Target: change in volume per atom of LaCl3 (P6_3/m) equal to -16.046 % within 0.600 %, varying pressure. Method PET-OMAD-S, code UPET. Only 2, 4, 6 and 8 GPa can be run, and nothing in between.

A first run at 2 GPa yields -6.328 %. Too high at the extreme setting means the remaining settings are all on one side. The next run uses 6 GPa and returns -14.899 %. Not far enough yet, so further along at 8 GPa. Result: -17.916 %. The target of -16.046 % falls between the results for 6 GPa and 8 GPa, which are adjacent settings, and both miss it by more than the tolerance. Best available: 6 GPa, giving -14.899 %. A straight line between the two reaches the target near 6.8 GPa.